ZnF2 (rutile): the strain along [001] under uniaxial stress required for a prescribed minimum direct gap

We sought the strain along [001] under uniaxial stress at which the minimum direct gap of ZnF2 (rutile) reaches 4.38 eV, within 0.01 eV, using r2SCAN calculations in Quantum ESPRESSO 7.5. Prior to these calculations, all structures were relaxed with PBE. Runs can be carried out only at -3, -1.5, 0, +1.5 and +3 %, with no intermediate settings.

The search starts at +1.5 % with a result of 4.42 eV. The result lies above the target. Because the direction of change is not yet known, a second run at -1.5 % was performed, which gives 4.51 eV. The linear estimate based on the last two runs is about +2.8 %, and the closest setting that can be used, +3 %, gives 4.38 eV. This value is within the tolerance, so the search ends after three runs.

A full record of these runs, arranged in the order in which they were performed, is given in the table that follows.

| strain (%) | minimum direct gap (eV) |
|---|---|
| 1.5 | 4.42 |
| -1.5 | 4.51 |
| 3 | 4.38 |